Which of 10 crystals that contain hafnium has a band gap of 2.3 eV, within 0.1 eV? We calculate the band gap for one candidate at a time with SG4 in VASP 6.6.1. The table below lists the known mean atomic mass of each candidate.

```
candidate,structure,mean atomic mass (u)
Zr2Hf2SeS7,Cm,70
HfCdN2,I4_1/amd,80
MgHfN2,I4_1/amd,58
HfTiO4,I-4m2,48
HfAu7Pt,Imm2,195
ZrHf3Si3Ge,Pm,98
Hf4CN2,I4/mmm,108
HfTaV2Ge2,P4mm,101
Ba2HfSe2S2,I4/mmm,96
ScHfN2,R-3m,63
```

Previous results for crystals that contain hafnium point to a simple trend, in which those with a higher mean atomic mass mostly have a smaller band gap. The choice of candidates follows this trend. For the first candidate, HfTaV2Ge2, the calculation gives 0.0 eV. The value is too low. HfTiO4 has a lower mean atomic mass, namely 48 u, so it comes next, giving 2.3 eV. The value agrees with the target within the tolerance, and the search is complete after two runs.